Using UPET with PET-MAD-S 1.6, we search for the pressure at which the density of Ga4AsP3 (Amm2) equals 4.572 g/cm³ within 0.020 g/cm³. The set of available settings is limited to 0, 1.5, 3 and 6 GPa.

At 6 GPa, the first calculation gives 4.766 g/cm³. Our value is too high. It is known that pressure raises the density, so the search continues with 1.5 GPa. This gives 4.536 g/cm³. Since the target falls between the values obtained at 1.5 GPa and 6 GPa, we try 3 GPa, which lies between them, and obtain 4.617 g/cm³. The target of 4.572 g/cm³ lies between the results for 1.5 GPa and 3 GPa, which are neighbouring settings, but neither result falls within the tolerance. The closer of the two is 1.5 GPa, with 4.536 g/cm³. A straight line between the two results would reach the target at about 2.2 GPa.

The runs discussed so far are summarised below, in the order in which they were performed.

```
pressure (GPa)  density (g/cm³)
6                         4.766
1.5                       4.536
3                         4.617
```